The task is to find the thickness of a hydrogen-capped film with (11-20) faces at which the ionisation energy of Si3Sn (R3m) reaches 4.69 eV, within 0.01 eV. Calculations with PBE in Quantum ESPRESSO 7.5 answer this. Calculations are available only at 6.1, 8.1, 10.2 and 12.2 Å.

Run 1 is at 10.2 Å and gives 4.62 eV. This value is too low. One run does not show which way to go. A second run is therefore made at 12.2 Å. It gives 4.55 eV. The value moved away from the target. So the search turns to 8.1 Å, on the other side. The value there is 4.70 eV. This is within the tolerance. The search ends here.